Searching crystals of four elements for a target minimum direct gap

Using N12-SX in VASP, we calculate the minimum direct gap of 11 crystals of four elements one at a time until we find one that reaches 1.636 eV within 0.100 eV. The geometries entering these calculations come from a prior relaxation with r2SCAN.

To steer the search we use the mean atomic mass, which is already known for every candidate, as shown in the table below.

```json
[
  {"candidate": "AlGaCu2S4", "structure": "I-42m", "mean atomic mass (u)": 44.0},
  {"candidate": "TaNbIn2O8", "structure": "P2", "mean atomic mass (u)": 52.6},
  {"candidate": "CaAlBiO", "structure": "P6_3mc", "mean atomic mass (u)": 73.0},
  {"candidate": "Zn2SiSnO6", "structure": "R3", "mean atomic mass (u)": 37.4},
  {"candidate": "GaCu2BS4", "structure": "I-42m", "mean atomic mass (u)": 42.0},
  {"candidate": "CaAlPO", "structure": "P6_3mc", "mean atomic mass (u)": 28.5},
  {"candidate": "AlIn2AsP2", "structure": "Cm", "mean atomic mass (u)": 65.6},
  {"candidate": "ScGaCu2S4", "structure": "I-42m", "mean atomic mass (u)": 46.3},
  {"candidate": "GaTlCu2S4", "structure": "I-42m", "mean atomic mass (u)": 66.2},
  {"candidate": "In2BAsP2", "structure": "Cm", "mean atomic mass (u)": 62.9},
  {"candidate": "BeAg2SnSe4", "structure": "I-4", "mean atomic mass (u)": 82.4}
]
```

Within crystals of four elements, earlier results show that a smaller minimum direct gap is mostly found together with a higher mean atomic mass, and we let this guide the choice.

Our first choice is TaNbIn2O8, for which we obtain 5.307 eV. As the last result is too high, we pick CaAlBiO, whose mean atomic mass of 73.0 u is higher, and find 1.600 eV. The result lies close enough to the target of 1.636 eV, and this crystal is therefore the one sought.